The question is which of 13 crystals of space group Imm2 has a Young's modulus of 124 GPa, within 10 GPa. We calculate the Young's modulus one candidate at a time, with MACE-MPA-0 in MACE. From earlier calculations we already know the volume per atom of every candidate. They are collected here.

```
candidate	volume per atom (Å³)
AlGa2Sb2As	27.583
Hf3Sn3N8	13.350
CsRbAl2As2O7	19.002
Al5P3N2	15.838
MgZn2CdGe2O8	11.571
Hf2Ti2AlN5	10.392
W3MoC4	10.253
AlIn2As2P	26.192
ZnCdHgTe3	34.423
Al2GaSb2As	27.658
Al2In3P5	24.083
GeSn8C	29.428
AlGa2As2N	18.544
```

We are guided by earlier results for crystals of space group Imm2, in which those with a larger volume per atom mostly show a lower Young's modulus.

1. The first candidate is GeSn8C, and its Young's modulus comes out as 43 GPa.
2. The value falls short, so we go to AlIn2As2P, whose volume per atom of 26.192 Å³ is smaller. We obtain 74 GPa.
3. A straight line through the last two results puts the target at a volume per atom of about 20.973 Å³. Of the remaining candidates, CsRbAl2As2O7 comes nearest (19.002 Å³), and it gives 51 GPa.
4. The result for CsRbAl2As2O7 went against the rule of thumb, away from the target. This shows the volume per atom is not the whole story, and the search continues. We are below the target, so we move to a smaller volume per atom and take Al5P3N2 (15.838 Å³). The result is 127 GPa.

That matches the target of 124 GPa, so this crystal is the one sought.